Among 9 crystals of space group R-3m, which one reaches an effective electron mass of 0.41 mₑ within 0.01 mₑ? PBEsol calculations in CP2K test one candidate at a time. All structures come from an earlier relaxation with r2SCAN.

Each candidate's minimum direct gap, as found in earlier calculations, appears in the table below.

```
candidate  minimum direct gap (eV)
HfSnO4                       2.793
NaAuBr2                      0.739
Sr3Ta2O8                     4.022
HfGeO4                       2.084
Sr3Nb2O8                     4.193
Sc4InN5                      1.327
LiAuBr2                      1.003
HfTiO4                       1.830
Ge3Sn3N8                     0.586
```

Earlier results for crystals of space group R-3m show that those with a larger minimum direct gap mostly have a larger effective electron mass. This guides the choice among the candidates. The search starts with HfSnO4, which gives 0.34 mₑ. Too low, so the search moves to a larger minimum direct gap. The choice is Sr3Ta2O8, with 4.022 eV, which gives 0.42 mₑ. The result lies within the tolerance, so this crystal is the one sought. The search took two runs.